Which of these 11 point defects in crystals that contain tantalum has a change in volume per atom of -1.84 %, within 0.10 %? We find out by calculating change in volume per atom for one candidate after another with rVV10 in the unnamed plane-wave code. Earlier calculations give us the distance to the site's neighbours for each candidate, listed here:

```
candidate,crystal structure,defect,mean distance to neighbours (Å)
TaNbPdSe6,Cm,"Sb-doped, cell of 45 atoms",2.945
Hf2TiTaSe8,C2/m,"Sb-doped, cell of 36 atoms",2.859
TaWO4,P-6m2,"V-doped, cell of 24 atoms",2.026
TaMo4Se10,P1,"V-doped, cell of 30 atoms",2.532
TaW3Te4Se4,P3m1,"Sb-doped, cell of 36 atoms",2.804
TaS2,R3m,"V-doped, cell of 24 atoms",2.453
Hf2TaSnS8,P3m1,"La-doped, cell of 48 atoms",2.775
TaWMo2S8,Pmm2,"I-doped, cell of 24 atoms",2.801
TaMnTe2Se2,P-6m2,"Pb-doped, cell of 24 atoms",3.038
Ta2MoTe2Se4,P3m1,"Sb-doped, cell of 36 atoms",2.820
TaSn2Se4S2,P3m1,"Cl-doped, cell of 36 atoms",2.856
```

Looking at earlier results for point defects in crystals that contain tantalum, we see that a larger distance to the site's neighbours usually comes with a larger change in volume per atom. That tells us where to look.

Starting with Cl-doped TaSn2Se4S2, the result is 1.13 %. The value being too high, the search turns to V-doped TaMo4Se10, which has a smaller distance to the site's neighbours (2.532 Å). Its calculated value is -0.19 %. From a straight line through the last two results, the target sits at about 2.127 Å in distance to the site's neighbours. Nearest of the remaining candidates is V-doped TaWO4 (2.026 Å), which gives -1.80 %. This one meets the target of -1.84 % within the tolerance, which makes it the crystal we were after.